To find the pressure at which AlGaInN3 (P3m1) has a band gap of 0.99 eV (within 0.01 eV), I ran a series of AM05 calculations in SIESTA. The crystal structures had been relaxed with PBE before these calculations. It should be said that the calculations are restricted to 0, 1.5, 3 and 6 GPa.

At 0 GPa, the calculation gives 0.87 eV. Since the starting point was an extreme setting and the result was too low, the search can only move in one direction. The next candidate is 1.5 GPa, and it yields 0.90 eV.

Drawing a straight line through the two most recent points puts the target near 6.0 GPa, so the next run is at 6 GPa, the closest setting available, and it yields 0.99 eV. This agrees with 0.99 eV within the tolerance, so no further runs are needed.